### Setting the volume per atom of TaNbC2 (P-6) by adjusting the biaxial strain in the (0001) plane

Using PET-OMat-S in UPET, we look for the biaxial strain in the (0001) plane that brings the volume per atom of TaNbC2 (P-6) to 12.77 Å³, within 0.02 Å³. Only the settings 0, +0.8, +1.6 and +2.4 % are available for runs.

The search begins with a run at 0 %, giving 12.29 Å³. So far the result is too low, and we know that stretching a crystal usually gives it more volume. That points to +1.6 % as the next setting. It gives 12.61 Å³. The linear estimate based on the last two results is about +2.40 %, so the next run is at +2.4 %, the nearest available setting. It gives 12.77 Å³. The result lies within the tolerance, which ends the search after three runs.